Here we look for the share of Y replaced by Ga at which the density of Y2O3 (R-3c) equals 5.833 g/cm³, within 0.010 g/cm³, based on PBE calculations in CP2K. Runs are available only at the following settings: 0, 25, 50, 75 and 100 %.

The first calculation is done at 75 % and comes out at 5.852 g/cm³. Too high so far. To find out which way to move, a second run is done at 25 %, with a result of 5.338 g/cm³. The results at 25 % and 75 % bracket the target. A run at 50 %, in between, gives 5.801 g/cm³. Here the search runs out of settings. The result for 50 % and the result for 75 % sit on either side of 5.833 g/cm³, but neither is within the tolerance. Of the two, 75 % comes closest with 5.852 g/cm³. Joining the two results with a straight line reaches 5.833 g/cm³ near 66 %.